This section describes a search among 9 crystals with the rock-salt structure for one whose band gap equals 1.656 eV, within 0.070 eV. Each candidate is calculated individually with GFN1-xTB in tblite 0.8.0. Earlier calculations provide the mean nearest-neighbour distance for every candidate, as summarised in the following table.

```
candidate  mean nearest-neighbour distance (Å)
BN                                      1.7612
CuBr                                    2.7107
CuCl                                    2.5581
AgI                                     3.0696
AgBr                                    2.9292
AgCl                                    2.7900
GeC                                     2.1993
BP                                      2.1950
PtSe                                    2.6546
```

Previous calculations on crystals with the rock-salt structure show a tendency for the band gap to be larger when the mean nearest-neighbour distance is larger. This tendency informs the choice of the next candidate.

Starting with PtSe, the result obtained is 0.000 eV.

As the result is too low, a candidate with a larger mean nearest-neighbour distance is taken next. For AgI (3.0696 Å), the calculation gives 1.700 eV.

This crystal is therefore the one sought, and the search ends after two runs.